We want the biaxial strain in the (100) plane at which Al2GaP3 (I-4m2) has a volume per atom of 20.268 Å³. A deviation of up to 0.050 Å³ is acceptable. The calculations use MACE-MPA-0 in MACE 0.3.16. Runs are available only at -2, -1, 0, +1 and +2 %.

The search starts at 0 %, which gives 20.777 Å³. At this point the value is too high. A known fact helps here: stretching a crystal usually gives it more volume. It points the search toward -1 %. The value for -1 % is 20.513 Å³.

Draw a straight line through the last two results. It meets the target near -1.9 %. We run the nearest setting, -2 %, and get 20.259 Å³. That result is close enough to the target of 20.268 Å³. The search stops here.